Finding a crystal with a chosen work function among films with (010) faces that contain tin

We search 12 films with (010) faces that contain tin for a work function of 4.52 eV. The tolerance is 0.04 eV. Candidates are calculated one at a time with PBE in VASP. The mean nearest-neighbour distance of every candidate is known from earlier calculations. Here they are.

```
candidate,crystal structure,film,mean nearest-neighbour distance (Å)
Zr2SiSn(010),–,"8 Å, Sn at the surface",2.679
Ca2ZnSn(010),Amm2,6.5 Å,2.951
PdSn(010),Pnma,4.0 Å,2.718
GeSn(010),–,"8 Å, Ge at the surface",2.726
CoNiCuSn(010),P2_1/m,6.4 Å,2.521
Ni2Pd2Si3Sn(010),–,"11 Å, Sn at the surface",2.392
Ga2GeSn3(010),–,"8 Å, Ga at the surface",2.775
HfSn3O8(010),Cmmm,3.4 Å,2.049
PdPtSn2(010),–,"8 Å, Pt at the surface",2.674
CuAuSn2(010),Imm2,10.7 Å,2.681
Si2GeSnC2(010),Cm,5.2 Å,1.994
ZrSn2(010),Fddd,4.8 Å,2.986
```

Earlier results for films with (010) faces that contain tin show a trend. Those with a larger mean nearest-neighbour distance mostly have a smaller work function. We use this to guide the choice. We calculate GeSn(010) first. Its work function is 4.21 eV. We are below the target. We pick a crystal with a smaller mean nearest-neighbour distance. That is CoNiCuSn(010), with 2.521 Å, and it gives 4.54 eV. This crystal is the one sought. The search took two runs.